Aim: find among 11 crystals of four elements one whose maximum zone-centre phonon frequency without LO shift is 406 cm⁻¹, within 10 cm⁻¹. Candidates are run one by one with PET-OMAD-S in UPET 0.3.1. For each candidate, the volume per atom from previous calculations is listed below.

| candidate | structure | volume per atom (Å³) |
|---|---|---|
| Zn5CdTe3S3 | P3m1 | 24.33 |
| Zr2Hf2TiN5 | I4mm | 11.19 |
| Ga2In3BN6 | P3m1 | 12.53 |
| CaLi2HfSn4 | P4/mmm | 21.71 |
| BaHfInGe2 | Cmmm | 24.26 |
| Hf4Ta5MoSi6 | P3 | 16.42 |
| Na4AlAgSn2 | C2/m | 25.99 |
| Hf2Nb3CN4 | Immm | 11.01 |
| Sc4ZnAs4S | R3m | 25.93 |
| Ga4Te2SeS | Cm | 23.96 |
| AlGa2In3As6 | Cm | 25.43 |

Among crystals of four elements, a larger volume per atom has mostly gone with a lower maximum zone-centre phonon frequency without LO shift in earlier results. The search uses this as a guide.

The calculation for Ga4Te2SeS, the first candidate, gives 322 cm⁻¹. That is too low, so a crystal with a smaller volume per atom is next: CaLi2HfSn4, whose volume per atom is 21.71 Å³. It gives 331 cm⁻¹. As the result is below the target, the next candidate should have a smaller volume per atom. Hf4Ta5MoSi6, at 16.42 Å³, comes out at 409 cm⁻¹. This is the crystal we were looking for, so the search stops here.